**Finding the biaxial strain in the (0001) plane that gives ScAl3C3 (P6_3/mmc) a desired volume per atom**

We next determine the biaxial strain in the (0001) plane that gives ScAl3C3 (P6_3/mmc) a volume per atom of 11.80 Å³, within 0.02 Å³, through a series of PBEsol calculations in GPAW 26.7.0. Runs are available at 0, +0.75, +1.5 and +2.25 % and at no other settings.

The first run, at 0 %, gives 11.53 Å³.

The value so far is too low. Since stretching a crystal usually gives it more volume, the next run moved to +0.75 %, which gave 11.66 Å³.

A straight line through the last two runs reaches the target at about +1.56 %. The nearest available setting is +1.5 %, which gives 11.80 Å³.

This is within the tolerance of the target value, so the search ends here after three runs.